Finding the share of Al replaced by In that gives AlN (wurtzite) a chosen band gap

At which share of Al replaced by In does the band gap of AlN (wurtzite) come to 0.3 eV? The tolerance is 0.1 eV. To answer this, I ran RPBE calculations in Quantum ESPRESSO 7.5. These calculations start from structures that had already been relaxed with PBE. We were limited to runs at 0, 25, 50, 75 and 100 %.

The first run, at 50 %, gives 1.0 eV. This is too high. One result is not enough to tell which way to change the setting. I therefore tried 75 %, which gives 0.3 eV. This value is close enough to 0.3 eV. No further runs are needed.